Which of these 8 crystals of space group P-4m2 that contain sulfur has a band gap of 0.65 eV? We accept anything within 0.06 eV and check candidates one by one with AM05 calculations in SIESTA 5.4.2.

We start from what earlier calculations tell us about the formation energy of each candidate:

```
candidate  formation energy (eV/atom)
Pb2SeS                          −0.36
Cd2SeS                          −0.60
Mg2TeS                          −1.05
Hg2SeS                          −0.35
Zn2TeS                          −0.49
Mg2SeS                          −1.31
Cd2TeS                          −0.44
Be2TeS                          −0.52
```

We can use a trend from earlier results: among crystals of space group P-4m2 that contain sulfur, when the formation energy goes up, the band gap mostly goes down. So when the band gap should be smaller, we pick a candidate whose formation energy is higher.

Starting with Mg2TeS, the band gap is 1.92 eV.

Too high. Be2TeS, whose formation energy is −0.52 eV/atom, is higher in formation energy and gives 1.56 eV.

The result exceeds the target, so a higher formation energy is needed. Hg2SeS has −0.35 eV/atom and gives 0.00 eV.

If we draw a straight line through the last two points, the target sits near a formation energy of −0.42 eV/atom. The nearest remaining candidate is Cd2TeS, at −0.44 eV/atom, which gives 0.64 eV.

This result is close enough to 0.65 eV, which makes it the crystal we were after.